Finding the share of Pt replaced by Au that gives Pt (fcc) a target lattice parameter a

At which share of Pt replaced by Au does the lattice parameter a of Pt (fcc) come to 3.9813 Å, within 0.0090 Å? Calculations with r2SCAN in VASP answer the question. A run is possible at 0, 25, 75 and 100 %, and at no setting in between or beyond.

A first run at 75 % returns 4.0772 Å. Too high, but one run leaves the direction unknown. We therefore run at 0 %, which yields 3.9435 Å. A straight line through the last two runs reaches the target at about 21 %. The nearest available setting is 25 %, which gives 3.9863 Å. This lies within the tolerance, so the search stops.

The table below lists every run described above, in the order we made them.

| share replaced (%) | a (Å) |
|---|---|
| 75 | 4.0772 |
| 0 | 3.9435 |
| 25 | 3.9863 |